To find the share of Sn replaced by Pb at which Si4Ge3Sn3 (Cm) has a lattice parameter a of 7.30 Å within 0.01 Å, runs at several settings are calculated with PET-MAD-S 1.6 in UPET 0.3.1. Calculations are available only at 0, 33.3, 50, 83.3 and 100 %.

The first run, at 0 %, gives 7.18 Å. At the first setting, which lies at the edge of the range, the value was too low. The search continues on the only side left, with 50 %, and the result is 7.25 Å. By a linear estimate from the last two runs, the target lies at about 86 %. The closest setting that can be used is 83.3 %, and it gives 7.30 Å. That is close enough to the target of 7.30 Å, and the search stops here.